The task is to find which of 12 crystals with the wurtzite structure has a minimum direct gap of 4.62 eV, within 0.10 eV. The minimum direct gap is calculated for one candidate at a time with MS2 in VASP. Earlier calculations give the volume per atom of each candidate, listed in the table below.

| candidate | volume per atom (Å³) |
|---|---|
| AlSb | 29.42 |
| CdS | 25.42 |
| BP | 11.56 |
| SiGe | 21.41 |
| InP | 25.73 |
| GaN | 11.18 |
| MgSe | 26.17 |
| BeO | 6.82 |
| CdTe | 34.55 |
| AlN | 10.36 |
| CdSe | 28.72 |
| MgTe | 33.67 |

Earlier results for crystals with the wurtzite structure show that those with a larger volume per atom mostly have a smaller minimum direct gap. This guides which candidate to try next.

We start with GaN, which gives 2.07 eV.

The result is below the target. We move to a crystal with a smaller volume per atom, BeO at 6.82 Å³, and obtain 8.21 eV.

A linear estimate based on the last two results points to a volume per atom of about 9.37 Å³. The nearest candidate still available is AlN, with 10.36 Å³. It gives 4.65 eV.

This is the crystal the search was looking for.